Worked example: searching crystals that contain strontium for a given formation energy

Problem: which of 11 crystals that contain strontium has a formation energy of -2.2448 eV/atom, within 0.0800 eV/atom? The formation energy is calculated for one candidate at a time with PBE in VASP.

Here are the candidates together with their volume per atom, taken from earlier calculations.

| candidate | volume per atom (Å³) |
|---|---|
| SrPdPt (P-4m2) | 20.57 |
| BaSr2Zr3O9 (Cmmm) | 14.74 |
| SrGeTeO6 (P312) | 14.02 |
| Sr3MgPtO6 (R-3c) | 13.95 |
| Sr3FeTeO7 (I4mm) | 14.55 |
| SrCaSn2O6 (Fm-3m) | 13.68 |
| Na2Sr6BiSbO12 (R-3) | 15.44 |
| Sr2Bi2O5 (P2_1/c) | 17.96 |
| BaSrHfSnO6 (I-4) | 14.25 |
| Ba3Sr3Pb2S2 (P-4m2) | 41.07 |
| SrNi2Sn2 (P4/nmm) | 21.16 |

Here we rely on earlier results for crystals that contain strontium, in which a larger volume per atom mostly goes together with a higher formation energy.

A first calculation on BaSrHfSnO6 returns -2.8145 eV/atom. As the value falls short of the target, the next candidate should have a larger volume per atom. This is SrPdPt, at 20.57 Å³, which gives -0.7377 eV/atom. Drawing a straight line through the last two points suggests a volume per atom of roughly 15.98 Å³. We take Na2Sr6BiSbO12, with 15.44 Å³, and obtain -2.2479 eV/atom. This is the crystal we were looking for, so the search ends.